# Selection of crystals that contain carbon by density

Question: which of 9 crystals that contain carbon has a density of 8.05 g/cm³, within 0.40 g/cm³? Method: WC in GPAW 26.7.0, one candidate per run. The table below gives the known mean atomic mass of every candidate.

```
candidate,mean atomic mass (u)
HfTi2C3 (P-3m1),51.71
CaC2 (I4/mmm),21.37
HfTaC2 (P4/mmm),95.87
TaNbC2 (P4/mmm),74.47
TiTa2CN2 (P-6m2),74.97
ZrSiC2 (R3m),35.83
GeSnC2 (P-4m2),53.84
Mg2C (antifluorite),20.21
HfSi3C4 (Amm2),38.85
```

Earlier results for crystals that contain carbon show that a higher mean atomic mass mostly goes with a higher density. This guides the choice of candidates.

1. Starting with HfTaC2 gives 13.73 g/cm³.
2. Too high. HfTi2C3 is chosen next for its lower mean atomic mass of 51.71 u. The result is 7.97 g/cm³.

That is close enough to 8.05 g/cm³. This crystal is the one looked for.